The aim was to find which of 10 crystals that contain germanium had a minimum direct gap of 3.5 eV, within 0.1 eV. The minimum direct gap was calculated for one candidate at a time with HSE06+D3(BJ) in VASP. Before these calculations, all structures were relaxed with PBEsol.

The mean atomic mass was available for all candidates before the search and is shown in the following table.

| candidate | structure | mean atomic mass (u) |
|---|---|---|
| NaAlGe | half-Heusler | 40.87 |
| Mg2Ge | antifluorite | 40.41 |
| CdGeAs2 | I-42d | 83.72 |
| CaGaGeH | P3m1 | 45.86 |
| GeSnN2 | Ima2 | 54.84 |
| SrSiGePbO6 | Pmmm | 49.15 |
| GeO2 | P3_221 | 34.88 |
| Ge3N4 | P6_3/m | 39.13 |
| GeO2 | Pbcn | 34.88 |
| GeO2 | rutile | 34.88 |

In earlier results for crystals that contain germanium, those with a higher mean atomic mass mostly had a smaller minimum direct gap, and this trend guided the search.

The first calculation, for CdGeAs2, gave a minimum direct gap of 0.5 eV.

Since the value was too low, GeSnN2 was calculated next, as its mean atomic mass of 54.84 u was lower. The result was 2.1 eV.

This was too low, so a crystal with a lower mean atomic mass came next: NaAlGe, with a mean atomic mass of 40.87 u. It gave 0.8 eV.

Against expectation from the mean atomic mass, the result for NaAlGe moved away from the target. The search continued with other candidates. Being too low, this pointed to a crystal with a lower mean atomic mass. The choice was GeO2 (P3_221), with 34.88 u, and it gave 5.4 eV.

A straight line through the last two results put the target at a mean atomic mass of about 37.35 u. Of the crystals left, Ge3N4 came nearest (39.13 u), and it gave 3.5 eV.

The value was within the tolerance, so this crystal was taken as the result of the search.